## Searching crystals that contain antimony for a wanted minimum direct gap

We search 9 crystals that contain antimony for one with a minimum direct gap of 1.9 eV, allowing 0.1 eV either way. Each candidate is calculated on its own, with r2SCAN in GPAW. The crystal structures themselves come from an earlier relaxation with PBE, a separate method.

We already have the mean atomic mass for all candidates, as listed here:

```
candidate    structure  mean atomic mass (u)
FeSbO3             R3c                 45.12
AlIn4Sb5           I-4                109.51
Na6BiSb          P-6m2                 58.59
Al3Sb2As         I-4m2                 66.56
Al3BiSb2         I-4m2                 88.91
Hg4B3SbO10          Cm                 62.03
Al2Ga2Sb3As         Cm                 79.20
Li2TaSbO6         P4/m                 41.26
Ga4SbAsP2           Cm                 67.19
```

For crystals that contain antimony, a higher mean atomic mass mostly goes with a smaller minimum direct gap, as earlier results show. That helps us decide which candidate to try.

First we calculate Al3Sb2As and get a minimum direct gap of 1.3 eV.

To bring the value up, we go to a crystal with a lower mean atomic mass: Na6BiSb, at 58.59 u. This gives 0.5 eV.

The value for Na6BiSb went the wrong way, even though its mean atomic mass suggested otherwise. So the mean atomic mass is not all that counts, and we continue. We are below the target, which points to a lower mean atomic mass. The next candidate is Li2TaSbO6, with a mean atomic mass of 41.26 u, and it gives 3.1 eV.

A straight line through the last two results puts the target at a mean atomic mass of about 49.26 u. Of the crystals left, FeSbO3 comes nearest, with 45.12 u, and it gives 1.9 eV.

This crystal matches the target of 1.9 eV, so we are done after four runs.